We seek, among 10 crystals with the wurtzite structure, one whose mean nearest-neighbour distance is 2.540 Å within 0.030 Å, calculating the mean nearest-neighbour distance of one candidate at a time with optB88-vdW in VASP.

Already available for all candidates is the mean atomic mass:

\begin{tabular}{lr}
\hline
candidate & mean atomic mass (u) \\
\hline
ZnS & 48.72 \\
GeC & 42.32 \\
InN & 64.41 \\
InAs & 94.87 \\
SiC & 20.05 \\
CdS & 72.23 \\
LiCl & 21.20 \\
VN & 32.47 \\
LiI & 66.92 \\
InP & 72.90 \\
\hline
\end{tabular}

Trend for crystals with the wurtzite structure from earlier results: higher mean atomic mass, mostly larger mean nearest-neighbour distance. The candidates are chosen accordingly.

Run 1, InAs: 2.674 Å.

Too high, so a crystal with a lower mean atomic mass is next: CdS, with mean atomic mass 72.23 u. It gives 2.561 Å.

The result matches the target 2.540 Å, so this is the crystal looked for. The search stops after two runs.